**The transverse speed of sound of crystals of four elements: a screening**

Calculations with MACE-MPA-0+D3(BJ) in MACE 0.3.16, one candidate at a time, should find which of 14 crystals of four elements has a transverse speed of sound of 3.432 km/s within 0.060 km/s. For each candidate, the volume per atom is already known from earlier calculations:

| candidate | structure | volume per atom (Å³) |
|---|---|---|
| MgZn3Hg2O6 | C2 | 13.82 |
| MgAgPO4 | Cmcm | 11.34 |
| MgZn3CdSe5 | R3m | 24.60 |
| Al4AsP3O16 | I-4 | 15.59 |
| LiTa2AgO6 | Cmmm | 11.96 |
| Zn4Si3GeAs8 | P-4 | 21.78 |
| Si2SnCO8 | C2 | 11.94 |
| LaScAl2O6 | R3 | 10.46 |
| AlGaIn3N5 | R3m | 13.69 |
| MgCu2GeTe4 | I-4 | 28.08 |
| AlIn2AsP2 | P3m1 | 24.57 |
| Zn2Al2CdO6 | R3m | 11.27 |
| MgZn3CdS5 | R3m | 21.13 |
| LuAl2GaO6 | Cm | 11.20 |

Earlier results for crystals of four elements guide the search. In these crystals, the transverse speed of sound is mostly lower when the volume per atom is larger. We begin with MgAgPO4 and obtain 2.822 km/s. A smaller volume per atom should raise the value, so we try LaScAl2O6 (10.46 Å³) and find 4.521 km/s. Since the value is too high, we choose Zn2Al2CdO6, with a larger volume per atom of 11.27 Å³. The calculation gives 2.814 km/s. The result lies below the target. We therefore turn to LuAl2GaO6, whose volume per atom of 11.20 Å³ is smaller, and obtain 3.465 km/s. With this result, the search has found the crystal it needs.